**Search among crystals of space group Cm for a specified transverse speed of sound**

This entry records the search for a crystal, among 10 crystals of space group Cm, with a transverse speed of sound of 3.51 km/s, within 0.08 km/s. The transverse speed of sound is calculated with MACE-MPA-0 in MACE 0.3.16, one candidate at a time.

Earlier calculations provide the mean nearest-neighbour distance for every candidate, as given in the following table.

| candidate | mean nearest-neighbour distance (Å) |
|---|---|
| Al2Ga4Sb2AsP3 | 2.4463 |
| Zn3HgSe4 | 2.5147 |
| YScAlInN4 | 2.1272 |
| ScInSe3 | 2.6653 |
| Ni3Sn2Sb2 | 2.6176 |
| Si7Ge5 | 2.3856 |
| Al4In2Sb3As3 | 2.5721 |
| YAl4Ga3N8 | 1.9317 |
| Mg3ZnCd2O6 | 2.0265 |
| Co2Ni3Cu | 2.4552 |

For crystals of space group Cm, previous results show a tendency for the transverse speed of sound to be lower where the mean nearest-neighbour distance is larger. This is used to guide the search.

1. YAl4Ga3N8 is taken as the starting candidate, and its transverse speed of sound is found to be 4.08 km/s.
2. Too high, so YScAlInN4 is tried next, with a larger mean nearest-neighbour distance of 2.1272 Å. Its result is 3.74 km/s.
3. With the value too high, Si7Ge5 is chosen next for its larger mean nearest-neighbour distance of 2.3856 Å. The calculation returns 3.51 km/s.

This crystal therefore meets the target of 3.51 km/s within the tolerance and is the one sought.